# Search for the pressure that gives BP (wurtzite) the wanted density

Using tblite with GFN1-xTB, a series of runs for BP (wurtzite) was made to locate the pressure that gives a density of 2.896 g/cm³ to within 0.005 g/cm³. Only the settings 0, 1.5, 3 and 6 GPa were accessible in the calculations.

Starting at 6 GPa, the calculation yields 2.996 g/cm³. It is known that pressure raises the density. With the current value too high, 3 GPa is chosen next and yields 2.947 g/cm³.

A straight line through the last two runs reaches the target at about -0.1 GPa. The nearest available setting is 0 GPa, which gives 2.895 g/cm³. This lies within the tolerance, so the search ends here.